Mean nearest-neighbour distance of CaCd2P2 (P-3m1) as a function of biaxial strain in the (0001) plane

The question considered here is at which biaxial strain in the (0001) plane the mean nearest-neighbour distance of CaCd2P2 (P-3m1) reaches 2.6922 Å, to within 0.0040 Å. It is answered by calculations with PET-OMat-S in UPET. The available settings are restricted to -2, -1, 0, +1 and +2 %, and no intermediate values can be computed.

A first calculation at +1 % yields 2.7308 Å. The value obtained so far is too high. Since stretching a crystal usually moves its atoms apart, the next run is made at 0 %, which gives 2.7122 Å. According to a straight line through the last two points, the target lies at about -1.1 %. Of the available settings, -1 % is nearest. It yields 2.6939 Å. It agrees with the target of 2.6922 Å within the tolerance, which concludes the search.